**Setting the transverse strain of LaCuSO (P4/nmm) by adjusting the strain along [110] under uniaxial stress**

I ask at which strain along [110] under uniaxial stress the transverse strain of LaCuSO (P4/nmm) reaches -0.766 %, within 0.100 %, and answer this with PET-MAD-S 1.6 calculations in UPET. For this question I was limited to -3, -1.5, +1.5 and +3 %.

The initial run at +1.5 % gives a value of -0.476 %.

At this point my result was too high. It is known that a crystal that is stretched in one direction usually shrinks across it, so the next setting I chose was +3 %, and it yielded -0.972 %.

No setting met the target. The target of -0.766 % lies between the results for +1.5 % and +3 %, which are neighbouring settings, but neither result is within the tolerance. The closest is +3 %, with -0.972 %. A linear interpolation between the two suggests the target would be reached at about +2.4 %.